For TaNb4N5 (R-3m), we look for the pressure at which the lattice parameter c comes to 37.8346 Å, within 0.0200 Å. Each run is a calculation with PET-OMAD-S in UPET 0.3.1. Calculations are available only at the following settings: 0, 3, 6 and 12 GPa.

The first run, at 0 GPa, gives 37.9462 Å.
The value so far is too high. Since pressure usually shortens the lattice parameters, the next setting should lie on the side this indicates, so we try 3 GPa. It gives 37.8301 Å.
This is within the tolerance of the target, so the search ends here.
By interpolation between the runs, we can estimate that exactly 37.8346 Å is reached at about 2.88 GPa.